Control of density in W3Mo2 (Fmmm) by strain along [001] under uniaxial stress

For W3Mo2 (Fmmm), we seek the strain along [001] under uniaxial stress that yields a density of 16.17 g/cm³ to within 0.01 g/cm³, by means of LDA calculations in SIESTA. The settings considered here are limited to -1.5, -0.75, 0, +0.75 and +1.5 %.

The first calculation, at 0 %, gives 16.09 g/cm³.
The result to date is too low. It is established that stretching a crystal usually lowers its density, so the search continues with -0.75 %, for which a value of 16.13 g/cm³ is obtained.
A straight line through the last two runs reaches the target at approximately -1.50 %. The nearest available setting, -1.5 %, gives 16.17 g/cm³.
As this matches 16.17 g/cm³ within the tolerance, the procedure is complete after three runs.